Among 8 crystals of space group P4/mmm that contain sulfur, a crystal with a degree of spin polarisation near the Fermi level of 47.50 %, within 3.00 %, is sought. The candidates are calculated individually with r2SCAN in VASP. The crystal structures had been relaxed beforehand with PBEsol. For all candidates, the mean atomic mass is available in advance, as follows.

```
candidate  mean atomic mass (u)
Ca2CeWS6                  59.65
LaVSO2                    50.78
Na5NiSN2                  25.97
BaTi2Sb2S                 84.77
Na5NiSO2                  26.41
ZnCoPb2S4                 83.37
BaRu2Sb2S                102.51
CeWPb2S6                  93.07
```

Among crystals of space group P4/mmm that contain sulfur, a higher mean atomic mass has in earlier results mostly gone together with a lower degree of spin polarisation near the Fermi level. The search makes use of this tendency.

For the first candidate, Na5NiSN2, the degree of spin polarisation near the Fermi level comes out as 100.00 %. The last value being too high, BaTi2Sb2S follows, with a higher mean atomic mass of 84.77 u. It returns 46.11 %. This crystal therefore meets the requirement, and the search concludes after two runs.